The aim is to find the pressure at which BaMgBiCl (P4/nmm) has a volume per atom of 34.80 Å³, to within 0.09 Å³. The runs use PBEsol in VASP 6.6.1. We can only run the calculations at 0, 0.5, 1 and 1.5 GPa.

First setting: 1.5 GPa. Result: 33.60 Å³. Our value is too low, and pressure lowers the volume per atom. The search therefore moves to 0.5 GPa, where we get 34.75 Å³. That is within the tolerance, and the search ends after two runs.